Runs with PBE in VASP search for the biaxial strain in the (100) plane that brings the density of ZrHf3O8 (I-42m) to 9.60 g/cm³, within 0.04 g/cm³. Runs are possible only at -2.4, -1.2, 0, +1.2 and +2.4 %.

At 0 %, the first result is 9.24 g/cm³. So far the result is too low, and stretching a crystal usually lowers its density. That points to −1.2 %, which gives 9.42 g/cm³.

By a linear estimate, the target lies near −2.4 %. The next run uses the nearest setting, −2.4 %, and returns 9.61 g/cm³. Close enough to 9.60 g/cm³. The search stops after three runs.

All runs described above are listed below in the order they were made.

| strain (%) | density (g/cm³) |
|---|---|
| 0 | 9.24 |
| −1.2 | 9.42 |
| −2.4 | 9.61 |